**Selection from crystals that contain mercury by formation energy**

Among 13 crystals that contain mercury, one with a formation energy of -0.176 eV/atom within 0.030 eV/atom is searched for. Each candidate is calculated in turn with PET-OMAD-S+D3(BJ) using UPET.

For each candidate, the volume per atom from previous calculations is shown in the table below.

```
candidate       structure  volume per atom (Å³)
ZnCd3HgTe5             Cm                 31.73
Hg6SeS5             P-4m2                 25.09
Zn3Cd2HgTe3Se3       P31m                 27.13
Cd2Hg2Te3S             Pm                 30.73
Hg5Te2Se2S            R3m                 29.28
MgBeHgS3             P3m1                 19.81
Zn3Hg2Te5           I-4m2                 29.40
MgCdHgS3             P3m1                 23.45
Hg5Te3Se2           I-4m2                 31.12
ZnCdHgS3             Imm2                 22.26
Hg4Te2SeS            Aem2                 29.47
ZnHgSe2              P3m1                 24.64
ZnBeHgS3             P3m1                 18.64
```

For crystals that contain mercury, earlier calculations indicate that the formation energy is mostly higher where the volume per atom is larger. Candidates are selected with this in mind.

For Hg5Te3Se2, the first candidate, the formation energy comes out as -0.070 eV/atom.

The result is too high. Zn3Hg2Te5, whose volume per atom is smaller at 29.40 Å³, follows and gives -0.196 eV/atom.

The crystal sought is thus identified after two runs.